AlSb (zinc blende): the pressure that gives a chosen transverse speed of sound

This section asks which pressure gives AlSb (zinc blende) a transverse speed of sound of 2.58 km/s, within 0.01 km/s, and answers it with PBEsol calculations in Quantum ESPRESSO. Calculations can be done at 0, 2, 4 and 6 GPa and at no other setting.

A first calculation at 0 GPa yields 2.62 km/s.

A value that is too high at the outermost setting leaves a single direction open. The search therefore continues with 2 GPa and obtains 2.59 km/s. This is within the tolerance, and the search ends.